## Selection of a crystal with a prescribed effective electron mass from crystals of space group R3m that contain oxygen

Out of 8 crystals of space group R3m that contain oxygen, the search looks for one with an effective electron mass of 0.21 mₑ ± 0.02 mₑ. Each candidate is calculated in turn with r2SCAN+D3(BJ) in the unnamed plane-wave code. The table below lists, for each candidate, the band gap obtained in earlier calculations.

| candidate | band gap (eV) |
|---|---|
| Zn3GaInO6 | 1.582 |
| ZnGaIn3CdO8 | 1.848 |
| ZnAl3GaCdO8 | 3.593 |
| Sc3ZnGaCdO8 | 3.327 |
| Zn3AlInO6 | 1.896 |
| KNbO3 | 2.660 |
| ScZn3InO6 | 1.863 |
| ZrHf2TiO8 | 2.345 |

The choice of candidate is guided by earlier results for crystals of space group R3m that contain oxygen: where the band gap is larger, the effective electron mass is mostly larger as well.

1. The search starts with ScZn3InO6, which gives 0.26 mₑ.
2. As the result exceeds the target, the next candidate should have a smaller band gap. ZnGaIn3CdO8, with 1.848 eV, yields 0.21 mₑ.

After two runs, ZnGaIn3CdO8 is found to meet the target, with 0.21 mₑ.